# Strain along [001] under uniaxial stress needed to reach a target mean nearest-neighbour distance in NiPdPt2Si4 (Pm)

Using PET-OMat-S in UPET 0.3.1, we determine at which strain along [001] under uniaxial stress the mean nearest-neighbour distance of NiPdPt2Si4 (Pm) comes to 2.396 Å, within 0.001 Å. The data set covers the settings -1, 0, +1 and +2 % and no others.

We begin at 0 %, where the calculation gives 2.392 Å.

The value so far is too low. Since stretching a crystal usually moves its atoms apart, the next setting to try is +1 %, which gives 2.396 Å. This is close enough to 2.396 Å to stop, after two runs in total.